### Finding the thickness of a film with (100) faces that gives Li3PS4 (I-42m) a chosen mean nearest-neighbour distance

PBE calculations in GPAW 26.7.0 are used to find the thickness of a film with (100) faces at which the mean nearest-neighbour distance of Li3PS4 (I-42m) equals 2.171 Å to within 0.001 Å. Runs are available at 5.6, 8.4, 11.2 and 14 Å and at no other settings.

We begin at 11.2 Å and obtain 2.176 Å. The result is higher than wanted. Which way to move is not yet known from one run, so the next calculation is at 14 Å. It gives 2.185 Å.

Because the last step moved the result away from the target, we go the other way, to 8.4 Å. The result is 2.171 Å. This is within the tolerance, so the search is complete.